At which biaxial strain in the (001) plane does the volume per atom of GaAl3N4 (C2/m) reach 10.06 Å³, within 0.03 Å³? Runs with PBEsol in VASP 6.6.1 answer this. The choice is limited to -2, -1, 0, +1 and +2 %, since calculations are possible at these settings and at no others.

The search begins at 0 %, with a result of 10.11 Å³. It is known that stretching a crystal usually gives it more volume. Because the current value is too high, the next run used -1 % and obtained 9.97 Å³. No setting reaches the target. The neighbouring settings -1 % and 0 % bracket 10.06 Å³, but neither result is within the tolerance. The closer one is 0 %, at 10.11 Å³, and a straight line between the two results would reach the target at about -0.4 %.